This part of the data set asks at which biaxial strain in the (0001) plane the band gap of Si7SnC8 (P3m1) reaches 1.070 eV, within 0.020 eV. The answer comes from calculations with RPBE in SIESTA. The geometries were not relaxed with the method used for the values here, but with r2SCAN. Within this data set, results can only be looked up at -1.6, -0.8, 0, +0.8 and +1.6 %.

At 0 %, the first calculation gives 0.939 eV. That is too low, but one result alone does not tell which way to move. So the next run is at -1.6 %, which gives 0.668 eV. Drawing a straight line through the last two results puts the target near +0.77 %. The closest setting that can be used is +0.8 %, and it gives 1.060 eV. That lies close enough to the target of 1.070 eV, so no further runs are needed.